Calculations with PBE in VASP 6.6.1 are used to find the shear strain between [001] and [110] that brings the minimum optical phonon frequency of CoSi2 (fluorite) to 320.91 cm⁻¹, within 0.60 cm⁻¹. Calculations can be done at 0, +1.5, +3 and +4.5 % and at no other setting.

The first value, obtained at 0 %, is 324.31 cm⁻¹.

A value that is too high at the outermost setting leaves a single direction open. The search therefore continues with +3 % and obtains 316.72 cm⁻¹.

A straight line through the two latest results crosses the target near +1.3 %. The closest available setting is +1.5 %, and it yields 320.59 cm⁻¹.

This is within the tolerance, and the search ends.